# Screening crystals that contain vanadium for a target maximum instantaneous d-shell moment

Which of the 10 crystals that contain vanadium has a maximum instantaneous d-shell moment of 2.8 μB, to within 0.1 μB? The maximum instantaneous d-shell moment is calculated for one candidate at a time with PBEsol+DMFT in w2dynamics 1.1.5 on the bands of Quantum ESPRESSO 7.5. The geometries used here were obtained from an earlier relaxation with PBEsol. DMFT describes the paramagnet at 600 K.

Values of maximum lasting d-shell moment from earlier calculations are available for all candidates:

<table>
<tr><th>candidate</th><th>structure</th><th>max. lasting moment of a d shell (μB)</th></tr>
<tr><td>VB</td><td>Cmcm</td><td>0.1</td></tr>
<tr><td>VAg2</td><td>Immm</td><td>2.7</td></tr>
<tr><td>VCu2</td><td>Immm</td><td>0.6</td></tr>
<tr><td>VAu2</td><td>Immm</td><td>2.2</td></tr>
<tr><td>TaV3C4</td><td>Pm-3m</td><td>0.1</td></tr>
<tr><td>Mg2VO3</td><td>C2/m</td><td>2.9</td></tr>
<tr><td>VCu3S4</td><td>P-43m</td><td>0.0</td></tr>
<tr><td>CsVSb</td><td>P4/nmm</td><td>1.3</td></tr>
<tr><td>V3N</td><td>P-6m2</td><td>0.4</td></tr>
<tr><td>VSi2</td><td>Fddd</td><td>0.2</td></tr>
</table>

Earlier results for crystals that contain vanadium show that those with a larger maximum lasting d-shell moment mostly have a larger maximum instantaneous d-shell moment, and this guides the choice of the next candidate.

We begin with VAg2, which gives 3.1 μB. Since the value is too high, CsVSb is tried next because of its smaller maximum lasting d-shell moment of 1.3 μB. Its result is 2.3 μB. A straight line through the last two results puts the target at a maximum lasting d-shell moment of about 2.2 μB. Of the remaining candidates, VAu2 comes closest (2.2 μB), and it gives 2.8 μB. This is the crystal the search was looking for, so it ends here.